Crystals of space group P-31m screened for a given elastic constant C33

Among 8 crystals of space group P-31m, we looked for a crystal with an elastic constant C33 of 151.0 GPa, within 3.0 GPa. Each candidate was calculated separately with PBE in VASP.

For each candidate, the formation energy was available from previous calculations. These values are listed here.

```
candidate  formation energy (eV/atom)
PbSb2O6                        -1.441
PbAs2O6                        -1.279
PdAs2O6                        -0.895
Hg2SnF6                        -1.677
BaNb2O6                        -2.900
MnAs2O6                        -1.282
Li2SnF6                        -2.739
CdAs2O6                        -1.243
```

We used a trend seen in earlier results for crystals of space group P-31m: a higher formation energy mostly went with a higher elastic constant C33. We started with Hg2SnF6, which gave 46.6 GPa. The value fell short of the target, so the search turned to a crystal with a higher formation energy, PdAs2O6 at -0.895 eV/atom. The result was 170.0 GPa. A linear estimate from the last two results placed the target near a formation energy of -1.015 eV/atom. The closest remaining candidate was CdAs2O6 (-1.243 eV/atom), which gave 152.3 GPa. With this result close enough to 151.0 GPa, the search among the crystals was complete.